At what strain along [001] under uniaxial stress does the density of SiGe2Sn (Pm) reach 4.954 g/cm³, to within 0.005 g/cm³? We answer this with calculations using PET-OMAD-S in UPET. The runs are restricted to -2, -1, 0, +1 and +2 %, and no other settings can be used.

We start at 0 %, which gives 4.939 g/cm³. The value so far is too low. Since stretching a crystal usually lowers its density, the next setting should be -2 %, which gives 4.992 g/cm³. A straight line through the last two runs reaches the target at about -0.6 %. The nearest available setting is -1 %, which gives 4.965 g/cm³. The target of 4.954 g/cm³ lies between the results for -1 % and 0 %, which are neighbouring settings, but neither result falls within the tolerance. The closer of the two is -1 %, with 4.965 g/cm³. A straight line between the two results would reach the target at about -0.6 %.